The maximum zone-centre phonon frequency without LO shift of crystals that contain potassium and the search for a target value

The aim is to find, among 17 crystals that contain potassium, a crystal whose maximum zone-centre phonon frequency without LO shift is 297 cm⁻¹ within 20 cm⁻¹. Each candidate is calculated in turn with PET-OMat-S in UPET.

The table lists the volume per atom for each candidate, taken from earlier calculations.

```
candidate,structure,volume per atom (Å³)
KHgBr3,R3c,34.5
KHf2BiO6,Amm2,14.4
KAlSi,half-Heusler,25.8
KGaBr3,R3c,31.7
K4SnP2,R-3m,38.1
KHgBr3,R-3c,34.1
RbKLu2S4,C2/m,25.8
K2InAuI6,P4/mmm,42.1
K2NbSbO6,P4/mmm,13.2
KNbO3,cubic perovskite,13.3
K2NbBiO6,P4/mmm,14.4
KNbCuN2,P-4m2,17.5
K2MoBr3Cl3,R3m,31.0
K3TaBi2O9,P4/mmm,14.8
K4MnPtF12,R-3m,16.7
Cs3KAg2Sb2,Pm,42.0
K3NaHg8,P3m1,31.3
```

Earlier results for crystals that contain potassium show that those with a larger volume per atom mostly have a lower maximum zone-centre phonon frequency without LO shift, and this guides the choice. The first candidate is KNbO3, and its maximum zone-centre phonon frequency without LO shift comes out as 462 cm⁻¹. Too high, so the search moves to a larger volume per atom. KNbCuN2, at 17.5 Å³, gives 437 cm⁻¹. A linear estimate puts the target near a volume per atom of 41.0 Å³, so Cs3KAg2Sb2, the nearest remaining at 42.0 Å³, comes next. The result is 176 cm⁻¹. The last two results, joined by a straight line, suggest a volume per atom of about 30.6 Å³. Among the remaining crystals, K2MoBr3Cl3 at 31.0 Å³ is closest. It gives 305 cm⁻¹. It is therefore the crystal that was sought, and no further candidates need checking.